Controlling the density of SiGe3 (P3m1) with the strain along [1-100] under uniaxial stress

To find the strain along [1-100] under uniaxial stress at which SiGe3 (P3m1) has a density of 4.64 g/cm³ (within 0.01 g/cm³), I ran PBEsol calculations in GPAW. We can run the calculations at -2.4, -1.2, 0, +1.2 and +2.4 % and at no other setting.

The first run is at +2.4 % and gives 4.54 g/cm³. So far the value is too low. The next setting follows from the fact that stretching a crystal usually lowers its density, which points to +1.2 %. Its result is 4.58 g/cm³. That moved toward the target without reaching it, so the next run is at 0 %. It gives 4.61 g/cm³. From the last two runs, a linear estimate lands at about -1.2 %. At -1.2 %, the closest setting available, the result is 4.64 g/cm³. With this result inside the tolerance, the search is complete after four runs.